### Finding the strain along [001] under uniaxial stress that gives NaAgO (I4/mmm) a target transverse strain

Which strain along [001] under uniaxial stress gives NaAgO (I4/mmm) a transverse strain of -0.32 %, to within 0.04 %? Runs with PBE in Quantum ESPRESSO 7.5 settle the question. You can run the calculation only at -2, -1, +1 and +2 %.

The first run, at -2 %, gives 0.39 %. So far the result is too high. We know that a crystal that is stretched in one direction usually shrinks across it. This tells us which side to search, and the next run uses -1 %, which gives 0.19 %. From a linear estimate, the target lies at about +1.5 %. You run the nearest setting, +2 %, which gives -0.34 %. That meets the target within the tolerance. The search ends here, after three runs.